Which of 10 crystals with the antifluorite structure has an elastic constant C11 of 16 GPa, within 3 GPa? We answer this by calculating the elastic constant C11 with CHGNet 0.3.0 in the chgnet package, one candidate after the other.

The following table gives the mean nearest-neighbour distance for each candidate, as obtained in earlier calculations.

<table>
<tr><th>candidate</th><th>mean nearest-neighbour distance (Å)</th></tr>
<tr><td>Mg2Pd</td><td>2.748</td></tr>
<tr><td>Rb2S</td><td>3.385</td></tr>
<tr><td>Rb2Te</td><td>3.726</td></tr>
<tr><td>Mg2Cu</td><td>2.701</td></tr>
<tr><td>Ga2Au</td><td>2.689</td></tr>
<tr><td>Mg2Ge</td><td>2.781</td></tr>
<tr><td>Mg2Si</td><td>2.755</td></tr>
<tr><td>Mg2Sn</td><td>2.950</td></tr>
<tr><td>Mg2Pb</td><td>3.007</td></tr>
<tr><td>Al2Au</td><td>2.622</td></tr>
</table>

Earlier results for crystals with the antifluorite structure show that those with a larger mean nearest-neighbour distance mostly have a lower elastic constant C11. This guides which candidate to try next.

The search begins with Rb2S, whose elastic constant C11 is 24 GPa. That is too high, so the next candidate has a larger mean nearest-neighbour distance: Rb2Te, with 3.726 Å. It gives 15 GPa. The result for Rb2Te, 15 GPa, lies within the tolerance, so we stop here. It took two runs to reach 16 GPa.